**Sifting through crystals that contain oxygen for a given density**

The search here runs through 13 crystals that contain oxygen, looking for a density of 7.08 g/cm³ within 0.10 g/cm³. Each candidate is calculated in turn with PBE, using GPAW 26.7.0. For every candidate, the mean atomic mass is known in advance, as follows.

```
candidate	mean atomic mass (u)
AlI3O9 (P6_3)	42.44
Ta2FeO6 (P4_2/mnm)	57.08
TaAsO4 (Cmmm)	53.31
Si3GeO8 (P3)	23.74
Zr2GeO6 (P-3m1)	39.01
SrLaTaZnO6 (F-43m)	56.89
BaSrTi2O6 (P4mm)	41.67
Sr2ZrNbO6 (C2/m)	45.54
Ba2HfTiO6 (Fm-3m)	59.70
ZrHfSn2O8 (Cmm2)	52.93
RbSrLaMoO6 (F-43m)	50.39
TiTaSn2O6 (P4/mmm)	56.22
TaPb2BiO6 (P4/mmm)	90.03
```

Among crystals that contain oxygen, a higher mean atomic mass has mostly gone together with a higher density in earlier results, and that pattern guides the search. A calculation for SrLaTaZnO6 opens the search and yields 7.19 g/cm³. Too high, then. Next is TiTaSn2O6, whose mean atomic mass of 56.22 u is lower, and it yields 7.20 g/cm³. That result for TiTaSn2O6 does not fit the rule of thumb, showing that more than mean atomic mass is at play. More candidates remain to be tried. Since the value is above the target, TaAsO4 follows, its mean atomic mass of 53.31 u being lower. It returns 7.11 g/cm³. This crystal fits, and the search ends here.